We ask at which pressure the minimum direct gap of InI (Cmcm) reaches 0.929 eV within 0.020 eV, and answer this with PBEsol calculations in VASP. We compute this quantity only at 0, 1, 2, 3 and 4 GPa.

A first calculation at 2 GPa gives 0.710 eV. Being too low, this result needs a second run to indicate the direction. At 0 GPa, we obtain 0.937 eV.

This run satisfies the tolerance and completes the search. The runs, interpolated, reach precisely 0.929 eV at approximately 0.07 GPa.